Target: a change in volume per atom of -15.98 % for PbF2 (fluorite), within 0.50 %. I vary the pressure and calculate with PBE, using SIESTA 5.4.2. My choice is limited to 5, 10, 15 and 20 GPa.

First run, at 5 GPa: -5.59 %. I started at one end of the available settings and the value was too high. Every remaining setting lies on one side. With 15 GPa the value is -13.04 %. A straight line through the last two runs reaches the target at about 18.9 GPa. The nearest setting available is 20 GPa, which gives -15.84 %. This is close enough to -15.98 %. The search ends after three runs.